### Screening of crystals of space group Cm that contain phosphorus for a specified minimum optical phonon frequency

Which of the 14 crystals of space group Cm that contain phosphorus has a minimum optical phonon frequency of 26 cm⁻¹, within 6 cm⁻¹? To answer this, candidates were calculated one after another with GFN1-xTB in tblite.

For reference, the previously calculated bulk modulus of each candidate is given in the table.

```
candidate	bulk modulus (GPa)
AlGa2As2P	60.22
In5As4P	55.25
Al5As4P	67.95
Al3AsP2	69.43
Al7AsP6	69.59
Al2Ga3InP6	70.77
In5AsP3N	61.89
Al3Ga2InP6	70.47
Al5As3P2	68.19
Al6GaAs6P	65.78
B3AsPN	206.69
AlB3P2N2	163.17
Al5In3P8	68.61
B5P4N	182.94
```

Earlier data for crystals of space group Cm that contain phosphorus suggest that the bulk modulus and the minimum optical phonon frequency vary together: where the bulk modulus is higher, the minimum optical phonon frequency is mostly higher as well. The choice of candidates followed this pattern.

1. For the first candidate, Al7AsP6, the calculation gave 73 cm⁻¹.
2. To lower the value, a candidate with a lower bulk modulus was selected. In5As4P, with 55.25 GPa, gave 22 cm⁻¹.

This crystal thus satisfies the target of 26 cm⁻¹ and concludes the search.